Finding a crystal with a target effective hole mass among crystals that contain niobium

Which of 13 crystals that contain niobium has an effective hole mass of 2.13 mₑ, within 0.06 mₑ? We calculate the effective hole mass of one candidate at a time with PBE in VASP. The table below shows the minimum direct gap of every candidate, taken from earlier calculations.

| candidate | structure | minimum direct gap (eV) |
|---|---|---|
| CaNb2Sn3O9 | P-3m1 | 2.1 |
| NbGaO4 | Cmmm | 1.6 |
| K2NbAgS4 | Fddd | 2.2 |
| Lu3NbO7 | Cmcm | 2.9 |
| NbAsO4 | Cmcm | 1.4 |
| Ba3CaNb2O9 | P6_3/mmc | 3.2 |
| NbPO5 | P4/nmm | 3.5 |
| Ta3NbO10 | Pmm2 | 2.5 |
| NbAg3Se4 | P-43m | 1.7 |
| NbBiO4 | P-4m2 | 1.0 |
| CsNb2BiO7 | P4/mmm | 2.1 |
| CsScNb2O7 | P4/mmm | 1.5 |
| La3NbO7 | Cmcm | 3.1 |

Earlier data on crystals that contain niobium suggest that the minimum direct gap and the effective hole mass rise together: a larger minimum direct gap mostly comes with a larger effective hole mass. The choice of candidates follows this.

We begin with CaNb2Sn3O9, which gives 0.68 mₑ. To raise the value, we try NbPO5, with a minimum direct gap of 3.5 eV, which is larger. It returns 2.13 mₑ. This is the crystal the search is after, found after two runs.